# Finding the share of Se replaced by S at which NbMoSe4 (single layer) reaches a target lattice parameter a

Calculations with PBEsol in VASP 6.6.1 are used to find the share of Se replaced by S at which the lattice parameter a of NbMoSe4 (single layer) equals 3.2815 Å to within 0.0060 Å. Within this work, runs are possible at 0, 25, 50, 75 and 100 % and at no other settings.

At 25 %, the first run yields 3.3238 Å. One run does not reveal in which direction a lower value lies, so a second run is made at 75 %. The result is 3.2644 Å. A straight line through the last two runs reaches the target at about 61 %. The nearest available setting is 50 %, and it gives 3.2957 Å. Between the neighbouring settings 50 % and 75 %, the results bracket the target of 3.2815 Å without either falling inside the tolerance. The search therefore finds no suitable setting. Closest is 50 %, which gives 3.2957 Å, and a straight line between the two results meets the target at about 61 %.

Gathered here, in order of execution, are all the runs discussed in the preceding paragraphs.

| share replaced (%) | a (Å) |
|---|---|
| 25 | 3.3238 |
| 75 | 3.2644 |
| 50 | 3.2957 |